## The minimum direct gap of films that contain boron and the search for a target value

We searched 13 films that contain boron for one with a minimum direct gap of 2.5 eV, within 0.1 eV. Each candidate was calculated in turn with PBE in VASP 6.6.1.

Earlier calculations give the mean nearest-neighbour distance of every candidate. These values are listed below.

\begin{tabular}{lrrr}
\hline
candidate & crystal structure & film & mean nearest-neighbour distance (Å) \\
\hline
Al5Ga3B2N10(11-20) & – & 8 Å, B at the surface & 1.74 \\
AlB2SbP2(11-20) & P3m1 & 3.6 Å & 2.00 \\
BAs(110) & zinc blende & 10.2 Å & 2.05 \\
Al2B5N7(110) & – & 9 Å, Al at the surface & 1.60 \\
InB2Sb3(100) & Imm2 & 7.9 Å & 2.37 \\
B6P(0001) & R-3m & 7.9 Å & 1.73 \\
InBBiAs(11-20) & R3m & 8.3 Å & 2.28 \\
LaBO3(010) & P2\_1/m & 5.1 Å & 1.57 \\
AlB2N3(010) & Cm & 5.3 Å & 1.53 \\
BP(110) & zinc blende & 6.4 Å & 1.92 \\
GaBPN(11-20) & R3m & 6.4 Å & 1.71 \\
InBSbP(11-20) & P3m1 & 5.9 Å & 2.16 \\
GaBSb2(11-20) & R3m & 8.1 Å & 2.37 \\
\hline
\end{tabular}

Earlier results for films that contain boron show that those with a larger mean nearest-neighbour distance mostly have a smaller minimum direct gap. We used this to guide the choice.

1. We began with BP(110), which gives 1.5 eV.
2. To raise the result, we chose Al2B5N7(110), whose mean nearest-neighbour distance is smaller (1.60 Å). This gives 0.2 eV.
3. Al2B5N7(110) does not follow the rule of thumb, since its result lies further from the target. The mean nearest-neighbour distance is not the only factor. To raise the result, we chose AlB2N3(010), whose mean nearest-neighbour distance is smaller (1.53 Å). This gives 2.5 eV.

Its value matches 2.5 eV within the tolerance, so this crystal is the one we looked for.